Task: among 13 crystals that contain zirconium, find one whose mean nearest-neighbour distance is 3.1194 Å, within 0.0400 Å. Candidates are computed one after another. We use PET-MAD-S 1.6 in UPET. We already know the mean atomic mass of every candidate. The table lists these values.

| candidate | structure | mean atomic mass (u) |
|---|---|---|
| ZrHf2TiO8 | Cmm2 | 52 |
| ZrHf2PC | R3m | 98 |
| Zr3TaSi3Ge | Pmm2 | 76 |
| BaZr2PbO6 | Pmm2 | 62 |
| Zr3HfNb4N8 | P-6m2 | 58 |
| ZrHg3 | Cu3Au type | 173 |
| Zr3TeS2 | R32 | 78 |
| ZrTiO4 | Pc | 34 |
| Zr10AlGaPb6 | P-31m | 125 |
| MgZrSb2 | R-3m | 90 |
| Zr2SiC | Pmmn | 56 |
| ZrHfTaN3 | P3m1 | 82 |
| Zr3CN | R-3 | 60 |

The choice rests on earlier results for crystals that contain zirconium. There, a higher mean atomic mass mostly comes with a larger mean nearest-neighbour distance.

First candidate: ZrHf2PC, with a mean nearest-neighbour distance of 2.4066 Å. Too low. The next candidate needs a higher mean atomic mass. We take ZrHg3, at 173 u. The result is 3.1250 Å. The result meets 3.1194 Å. So this crystal is the answer.